The question here is simple: which biaxial strain in the (010) plane gives TiCl2F2 (Cmmm) a density of 2.34 g/cm³, to within 0.01 g/cm³? We answer it step by step with r2SCAN+D3(BJ) calculations in VASP 6.6.1. Only the following settings are available for the runs: -1, -0.5, 0, +0.5 and +1 %.

The first run, at +1 %, gives 2.28 g/cm³. So far the value is too low. Since stretching a crystal usually lowers its density, the next setting to try is 0 %, which gives 2.32 g/cm³. If we draw a straight line through the last two results, it meets the target at roughly -0.50 %. We therefore run at -0.5 %, the closest available setting, and get 2.34 g/cm³. The result is close enough to the target value of 2.34 g/cm³, so no further runs are needed.